## Finding the pressure that gives Al2Cu (I4/mcm) a target c-axis thermal expansion coefficient at 300 K

Which pressure brings the c-axis thermal expansion coefficient at 300 K of Al2Cu (I4/mcm) to 15.99 ×10⁻⁶/K, within 0.30 ×10⁻⁶/K? Calculations with PET-OMAD-S in UPET 0.3.1 can answer this. Please keep in mind that only 0, 1.5, 3 and 6 GPa can be computed. Intermediate settings are not accessible.

At 1.5 GPa, the calculation gives 17.38 ×10⁻⁶/K. Because the result is too high and the trend is not yet known, I ran a second calculation at 0 GPa. The result was 20.01 ×10⁻⁶/K.

This took the value further from the target. A run on the other side, at 3 GPa, gave 15.97 ×10⁻⁶/K. The result is within the tolerance, which ends the search after three runs. Exactly 15.99 ×10⁻⁶/K would be expected at about 2.98 GPa, by interpolation between the runs.